Which of 10 point defects in crystals that contain silicon has a substitution energy of 0.78 eV, within 0.03 eV? We calculate the substitution energy for one candidate at a time, using PBEsol in VASP 6.6.1.

Earlier calculations give the change in volume per atom of each candidate. The table below lists these values.

```json
[
  {"candidate": "SiGe2Sn", "crystal structure": "R3m", "defect": "In-doped, cell of 28 atoms", "change in volume (%)": -0.35},
  {"candidate": "SnSiO4", "crystal structure": "Cmmm", "defect": "Ga-doped, cell of 24 atoms", "change in volume (%)": -2.07},
  {"candidate": "LaCeFe2Si2", "crystal structure": "P4mm", "defect": "Sr-doped, cell of 24 atoms", "change in volume (%)": 0.83},
  {"candidate": "TaSi2", "crystal structure": "P6_422", "defect": "Ni-doped, cell of 27 atoms", "change in volume (%)": -0.12},
  {"candidate": "ZnCu2SiSe4", "crystal structure": "I-4", "defect": "Sb-doped, cell of 32 atoms", "change in volume (%)": 2.89},
  {"candidate": "Pt2Si", "crystal structure": "I4/mmm", "defect": "Fe-doped, cell of 24 atoms", "change in volume (%)": -1.87},
  {"candidate": "Pd4Pt2Si3", "crystal structure": "Amm2", "defect": "Zn-doped, cell of 36 atoms", "change in volume (%)": 0.18},
  {"candidate": "Si2PbC3", "crystal structure": "P3m1", "defect": "Ga-doped, cell of 36 atoms", "change in volume (%)": 0.89},
  {"candidate": "Ta5Si3", "crystal structure": "I4/mcm", "defect": "As-doped, cell of 32 atoms", "change in volume (%)": 0.35},
  {"candidate": "NiPd2PtSi2", "crystal structure": "P-4m2", "defect": "Au-doped, cell of 24 atoms", "change in volume (%)": 0.94}
]
```

For point defects in crystals that contain silicon, earlier results suggest a pattern. Where the change in volume per atom is larger, the substitution energy is mostly higher as well. We let this guide the search. The first candidate is Ga-doped Si2PbC3, which gives 1.17 eV. We are above the target, so the next crystal should have a smaller change in volume per atom. In-doped SiGe2Sn fits, with −0.35 %, and gives 0.34 eV. The last two results define a straight line. It reaches the target at a change in volume per atom of roughly 0.31 %, so we take As-doped Ta5Si3, with 0.35 %. The result is 1.00 eV. Following the straight line through the last two results leads to a change in volume per atom near 0.12 %. The best match left is Zn-doped Pd4Pt2Si3, at 0.18 %. Its value is 1.18 eV. The result for Zn-doped Pd4Pt2Si3 moved away from the target, against the rule of thumb. So the change in volume per atom is not all that matters. The search goes on. We are above the target, so the next crystal should have a smaller change in volume per atom. Ni-doped TaSi2 fits, with −0.12 %, and gives 0.78 eV. That value is near enough to the target, and we stop here with this crystal.